Selection of a crystal from crystals of space group I-4 for a set volume per atom

To identify which of 11 crystals of space group I-4 had a volume per atom of 12.40 Å³ within 0.90 Å³, the candidates were calculated individually with PET-OMAD-S in UPET 0.3.1. The mean atomic mass of each candidate was already known and is listed in the following table.

```
candidate   mean atomic mass (u)
LiLaW2O8                    53.5
Ag2SnPbTe4                 131.5
Cu2SnPbTe4                 120.4
AlGaAg2Se4                  78.5
AlGaHgTe4                  115.4
Al2HgTe4                   109.3
ZnCu2PbSe4                  89.4
Au2SnPbTe4                 153.8
SnCO4                       32.5
Al2CuAgS4                   44.2
Ga2HgS4                     66.9
```

For crystals of space group I-4, previous results indicated that the mean atomic mass and the volume per atom mostly rose together, those with a higher mean atomic mass having a larger volume per atom. This informed the selection.

Starting with Ag2SnPbTe4, the calculation gave 35.73 Å³. To lower the result, a candidate with a lower mean atomic mass was selected, namely SnCO4 (32.5 u). It gave 12.42 Å³. At 12.42 Å³, the result for SnCO4 met the target of 12.40 Å³. In total, two runs had been made.